Among 11 crystals that contain bromine, one was sought whose density came to 2.4 g/cm³, to within 0.1 g/cm³. The candidates were calculated one by one with PET-MAD-S 1.6, using UPET. The mean atomic mass of each candidate was already known and is listed in the following table.

| candidate | structure | mean atomic mass (u) |
|---|---|---|
| Sr2Bi2BrClO4 | Amm2 | 77 |
| KLiIBr | R3m | 63 |
| La2Br3Cl3 | Pm | 78 |
| LiAlPBr | P6_3mc | 36 |
| ZnCd2Br4F2 | P4/mmm | 72 |
| KTiPBr2 | P-6m2 | 56 |
| Na2BrF | Pmmn | 36 |
| K2SnI4BrCl | I4mm | 91 |
| K2PtBr4 | P4/mmm | 85 |
| K2IBr | P4/mmm | 71 |
| Na2CuBr3 | P-3m1 | 58 |

In choosing among the candidates, use was made of earlier results for crystals that contain bromine: those with a higher mean atomic mass had mostly shown a higher density. Starting with K2PtBr4, the calculation gave 4.2 g/cm³. Too high a value led to KTiPBr2, whose mean atomic mass of 56 u was lower. The calculation gave 3.3 g/cm³. The value lay above the target. The next candidate therefore had a lower mean atomic mass: LiAlPBr, with 36 u, which gave 2.4 g/cm³. This met the target: LiAlPBr gave 2.4 g/cm³, and no further candidates were needed.